**Searching over biaxial strain in the (001) plane for a target density in SnO2 (rutile)**

The task is to find the biaxial strain in the (001) plane at which SnO2 (rutile) has a density of 7.345 g/cm³. A result within 0.010 g/cm³ counts. We use LDA in CP2K 2026.2. The available settings are -2.4, -1.6, -0.8 and 0 %. No values in between can be computed here.

Our starting point is 0 %. There the value is 7.116 g/cm³. So far the value is too low. Since stretching a crystal usually lowers its density, the search moves to -0.8 %. That run gives 7.192 g/cm³.

Draw a straight line through the last two runs. It reaches the target at about -2.41 %. The nearest available setting is -2.4 %. It gives 7.343 g/cm³. That is within the tolerance, so the search ends.